**ZnS (P6_3mc): finding the pressure for a given mean nearest-neighbour distance**

The mean nearest-neighbour distance of ZnS (P6_3mc) is to be brought to 2.326 Å, within 0.002 Å, by choosing the pressure. Each run is a Stillinger-Weber calculation in LAMMPS. Calculations can only be run at the following settings: 0, 1.5, 3 and 4.5 GPa.

Run 1 at 0 GPa: 2.341 Å. So far the result is too high, and pressure usually brings the atoms closer together. This points to 3 GPa, where we obtain 2.317 Å. A linear estimate from the last two runs puts the target near 1.9 GPa. We take the closest setting, 1.5 GPa, and obtain 2.327 Å. This is within the tolerance of the target, so the search ends here.